**Finding the biaxial strain in the (110) plane that gives RuSi (P2_13) a target mean nearest-neighbour distance**

At which biaxial strain in the (110) plane does the mean nearest-neighbour distance of RuSi (P2_13) come to 2.400 Å, within 0.001 Å? To answer this, RPBE calculations are run in VASP at several settings. No run can be made at settings other than -0.75, 0, +0.75 and +1.5 %.

Starting at 0 %, the calculation returns 2.402 Å.

So far the value is too high. It is known that stretching a crystal usually moves its atoms apart, and this points to −0.75 % as the next setting. The run there returns 2.399 Å.

This result is within the tolerance, so the search ends here.